This section determines which shear strain between [11-20] and [0001] brings the band gap of PtS2 (CdI2 type) to 1.053 eV within 0.009 eV, using TASK in VASP. The crystal structures used in these calculations had previously been relaxed with HSE06+D3. Calculations are available only at 0, +2.25, +4.5 and +6.75 %.

A first calculation at 0 % yields 1.106 eV. A value that is too high at the extreme setting of the range leaves only one direction open. The search continued with +4.5 % and obtained 0.998 eV.

A straight line through the last two runs reaches the target at about +2.2 %. The nearest available setting is +2.25 %, which gives 1.055 eV. This meets the target 1.053 eV within the tolerance, and no further run is needed.